## A crystal with a target shear modulus from a set of crystals that contain carbon

Which of 12 crystals that contain carbon has a shear modulus of 62.34 GPa within 4.00 GPa is determined by PET-MAD-S 1.6 calculations in UPET 0.3.1, one candidate at a time. Earlier calculations give the volume per atom of each candidate, listed below.

| candidate | structure | volume per atom (Å³) |
|---|---|---|
| Ca3Hf3Ge2C2 | P-4m2 | 19.499 |
| Si5GePbC5 | Cm | 13.051 |
| Ti3CN2 | C2/m | 9.781 |
| Ta4CN2 | I4/mmm | 12.016 |
| Hf2Ta3C5 | R-3m | 11.614 |
| Si7Ge3Sn3C | Cm | 21.783 |
| Si5Ge2C3 | R3m | 13.859 |
| Hf2TiC2N | I4mm | 11.518 |
| ZrNbRuC | P-6m2 | 14.688 |
| Hf5CN4 | R-3m | 11.816 |
| Ti5C2N3 | C2/m | 9.819 |
| Hf3Ta2NbC6 | C2/m | 11.724 |

The choice is guided by earlier results for crystals that contain carbon: where the volume per atom is larger, the shear modulus is mostly lower.

1. First, ZrNbRuC is calculated: 72.46 GPa.
2. Since the value exceeds the target, Ca3Hf3Ge2C2 follows, with a larger volume per atom (19.499 Å³) and a result of 61.48 GPa.

This is within tolerance of the target, 62.34 GPa, so this crystal is the one sought. The search took two runs.